### Finding a crystal with the right net spin moment per atom among crystals that contain boron

Our question: among 10 crystals that contain boron, which one has a net spin moment per atom of 0.87 μB, to within 0.04 μB? Each candidate is calculated separately with WC in SIESTA. Before these calculations, the crystal structures had been relaxed with a different method, PBEsol.

Before we start, it helps to look at the density of states near the Fermi level of each candidate, which is known from earlier calculations.

<table>
<tr><th>candidate</th><th>structure</th><th>DOS within 0.2 eV of the Fermi level (states/eV per atom)</th></tr>
<tr><td>FeCo2NiB2</td><td>Fmm2</td><td>1.001</td></tr>
<tr><td>Fe2MoB4</td><td>Immm</td><td>0.517</td></tr>
<tr><td>MnCrB8</td><td>P2/m</td><td>0.216</td></tr>
<tr><td>MnWB8</td><td>P2/m</td><td>0.147</td></tr>
<tr><td>Fe2CoPtB2</td><td>Cm</td><td>0.796</td></tr>
<tr><td>Fe2CoNiB2</td><td>Cm</td><td>0.876</td></tr>
<tr><td>MnMoB8</td><td>P2/m</td><td>0.146</td></tr>
<tr><td>Fe2CoPdB2</td><td>Cm</td><td>0.793</td></tr>
<tr><td>CoNi3B2</td><td>Fmm2</td><td>0.712</td></tr>
<tr><td>MnFeB8</td><td>P2/m</td><td>0.196</td></tr>
</table>

Earlier results for crystals that contain boron show that those with a higher density of states near the Fermi level mostly have a larger net spin moment per atom. We can use this to guide our choice. First up is MnCrB8, for which we obtain 0.05 μB. To bring the value up toward the target, we try Fe2CoNiB2, with a higher density of states near the Fermi level of 0.876 states/eV per atom. The result is 0.89 μB. This is within the tolerance of the target, so this crystal is the one we were looking for.